Search for a target band gap among crystals that contain magnesium

The aim is a crystal among 12 crystals that contain magnesium whose band gap is 1.5 eV, within 0.1 eV. The band gap is obtained with WC in FLEUR MaX-R8.1 for one candidate after another. The crystal structures were relaxed beforehand with PBEsol. The mean atomic mass is already known for each candidate:

```
candidate,structure,mean atomic mass (u)
MgO,wurtzite,20.15
Li2MgTl,Heusler,60.64
MgNi2Sn,Heusler,65.10
SrMgSe2,P4/mmm,67.47
MgPbSe2,R-3m,97.36
MgPd3,Cu3Au type,85.89
MgO,zinc blende,20.15
MgCd2S3,P3m1,57.55
MgZn3Se2S2,P3m1,55.31
LaMgScO4,I4mm,38.88
Mg4Ag3Au,Im-3m,77.22
MgAl2O4,spinel,20.32
```

Earlier data on crystals that contain magnesium show that the band gap is mostly smaller where the mean atomic mass is higher. This holds for crystals that contain magnesium and directs the search. MgO (wurtzite) comes first and gives a band gap of 3.4 eV. Too high, so the search moves to a higher mean atomic mass. MgZn3Se2S2, with 55.31 u, gives 1.7 eV. A straight line through the last two results puts the target at a mean atomic mass of about 59.45 u. Li2MgTl comes nearest among those left, at 60.64 u, and gives 0.0 eV. Linear estimation places the target at a mean atomic mass near 55.94 u. Among the candidates left, MgCd2S3 lies nearest, at 57.55 u, and its result is 1.5 eV. The crystal matches the target of 1.5 eV. The search ends after four runs.